## Finding the biaxial strain in the (001) plane that gives W2MoN3 (Amm2) a desired density

Here the question is at which biaxial strain in the (001) plane the density of W2MoN3 (Amm2) comes to 13.34 g/cm³ (within 0.03 g/cm³). Calculations with r2SCAN in VASP 6.6.1 provide the answer. Runs are available at -1, 0, +1 and +2 % and at no other settings.

Our first calculation was done at +1 %. It yields 13.52 g/cm³.

The value so far is too high. Since stretching a crystal usually lowers its density, the next run moved to +2 %, which gave 13.35 g/cm³.

The result falls within the tolerance, so this setting is the one we keep.